Which of 14 crystals of three elements has a longitudinal speed of sound of 5.978 km/s, within 0.200 km/s? To answer this, we calculate the longitudinal speed of sound with PET-MAD-S 1.6 in UPET, one candidate at a time.

For each candidate we already know the mean atomic mass, as the following table shows.

```
candidate     structure  mean atomic mass (u)
BaCa2F6            Immm                  36.8
Al4As3P              Cm                  45.5
Mg4Ag3Au          Im-3m                  77.2
ZrTi4N5            Immm                  35.3
Ti2SiC             R-3m                  34.0
YInPd      half-Heusler                 103.4
Ti3Ru2W          P4/mmm                  88.3
TaNb5Bi6             Cm                 158.3
NbAlRu             Amm2                  73.7
Nb2AsP               Cm                  72.9
NaGaS2            I-42d                  39.2
CuIr2W           P4/mmm                 158.0
MgZnSe2           P-6m2                  61.9
HfSi4C5              Cm                  35.1
```

Earlier results for crystals of three elements show that those with a higher mean atomic mass mostly have a lower longitudinal speed of sound, and this guides the choice of candidates.

First we calculate Nb2AsP and obtain 6.323 km/s. This is too high, so a crystal with a higher mean atomic mass comes next: Mg4Ag3Au, with 77.2 u. It gives 3.981 km/s. Below the target: a lower mean atomic mass is needed, and NbAlRu, at 73.7 u, gives 5.945 km/s. That is close enough to 5.978 km/s, and the search ends with this crystal.